The question addressed here is which strain along [001] under uniaxial stress brings the band gap of GaInO3 (Cm) to 1.107 eV, to within 0.006 eV, and it is answered by a series of PBEsol calculations with SIESTA. Only the settings -1.6, -0.8, 0, +0.8 and +1.6 % are admissible in the runs, which means that the search proceeds over these values alone.

The search opens with a run at 0 %, which gives 1.131 eV. Since the value is too high and a single point cannot indicate which way to proceed, a second run at +1.6 % follows. It gives 1.067 eV. The linear estimate from the last two runs places the target at roughly +0.60 %, so the next run is made at +0.8 %, the nearest setting available. It gives 1.104 eV. That is close enough to the target, so the search stops at this point, having taken three runs.